For La2Zn2SbAsO2 (P4mm), the share of Zn replaced by Ga was sought at which the calculated lattice parameter c equals 9.471 Å within 0.002 Å. All runs used SevenNet-0 in SevenNet 0.13.0. Only the settings 0, 6.25, 12.5 and 25 % were accessible in the calculations.

The first run, at 25 %, gives 9.509 Å. At the outermost setting the value already exceeded the target, which leaves settings on one side only. Of these, 12.5 % is run next, with a result of 9.480 Å. The linear estimate based on the last two runs is about 8.6 %. Running at the nearest available setting, 6.25 %, yields 9.471 Å. With this value inside the tolerance, the search is complete.